The search described here concerns the pressure at which the lattice parameter a of La2ScInO6 (P2_1/c) attains 8.03 Å, allowing a deviation of 0.01 Å. It relies on calculations with HSE06, run in the unnamed code. Only the settings 0, 3, 6 and 9 GPa are accessible to calculation.

A first calculation is carried out at 0 GPa and returns 8.18 Å. It is known that pressure usually shortens the lattice parameters. As the value at this stage is too high, the search proceeds to 3 GPa, which gives 8.12 Å. The last run approached the target but did not reach it. Continuing in the same direction, a calculation at 9 GPa returns 8.03 Å. With this result the target of 8.03 Å is met within the tolerance, and the search is complete.

The complete set of runs is given in the table below, in chronological order.

| pressure (GPa) | a (Å) |
|---|---|
| 0 | 8.18 |
| 3 | 8.12 |
| 9 | 8.03 |